The goal is a crystal with a formation energy of -1.1605 eV/atom. A deviation of up to 0.1000 eV/atom is accepted. There are 9 crystals that contain tantalum to choose from. We calculate them one by one with r2SCAN in VASP 6.6.1.

The table below gives the known mean atomic mass of each candidate.

| candidate | mean atomic mass (u) |
|---|---|
| SrTaO3 (cubic perovskite) | 63.31 |
| LuScTa2O8 (P2) | 59.15 |
| TaNbW4 (Cmmm) | 168.20 |
| HfTa2C3 (I4/mmm) | 96.07 |
| TaSiGe (F222) | 93.89 |
| Zr2Ta3NbN3 (Cm) | 95.58 |
| TaNb5N6 (R3) | 60.79 |
| HfTa3O8 (Pmmm) | 70.78 |
| TaIr3 (Cu3Au type) | 189.40 |

Earlier work on crystals that contain tantalum shows a trend. A higher mean atomic mass mostly comes with a higher formation energy. The next candidate is chosen with this in mind.

For HfTa2C3, the first candidate, the formation energy is -0.8907 eV/atom. Since the result is too high, Zr2Ta3NbN3 comes next. Its mean atomic mass of 95.58 u is lower. The calculation gives -1.1845 eV/atom. This is the crystal that was sought.